We are looking for a Young's modulus of 321 GPa, within 9 GPa, among 13 crystals of space group P-3m1 that contain nitrogen. The Young's modulus is calculated for one crystal at a time, with PET-OMat-S in UPET 0.3.1. The table below lists the volume per atom of each candidate, known from earlier calculations.

```
candidate  volume per atom (Å³)
YScInN3                  13.073
Ti4NbCrN6                 9.699
TaNbN2                   11.018
LaSc2N3                  13.674
Hf4In2CN                 17.369
Hf4NbCrN6                11.044
TiNbCrN3                  9.789
HfCrN2                   10.682
Zr4NbCrN6                11.333
TiCrN2                    9.205
ZrHfTaN3                 11.497
VWN2                      9.494
ZrTi5N6                  10.034
```

This trend holds for crystals of space group P-3m1 that contain nitrogen in earlier results: a larger volume per atom mostly comes with a lower Young's modulus. It helps us decide which candidate to try.

We start with ZrHfTaN3, which gives 301 GPa. Being below the target, the result points to a smaller volume per atom. For Hf4NbCrN6 (volume per atom 11.044 Å³), the calculation gave 336 GPa. Since the result exceeds the target, the next candidate has a larger volume per atom. This is Zr4NbCrN6 (11.333 Å³), which gives 326 GPa. This crystal fits the target, and the search is done.